Search for the strain along [100] under uniaxial stress at which Ga2Te5 (I4/m) reaches a given volume per atom

For Ga2Te5 (I4/m), the strain along [100] under uniaxial stress is varied until the volume per atom comes to 33.166 Å³ within 0.040 Å³. Runs use the unnamed code with HSE06. Calculations can be run at 0, +0.75, +1.5 and +2.25 % and at no other settings.

The search starts at 0 % with a result of 32.612 Å³. The value is too low, and stretching a crystal usually gives it more volume. The next setting is therefore +0.75 %, with a result of 32.881 Å³. The linear estimate from the last two runs is about +1.54 %. The next run uses the nearest available setting, +1.5 %, and gives 33.153 Å³. The tolerance is met, which completes the search after three runs.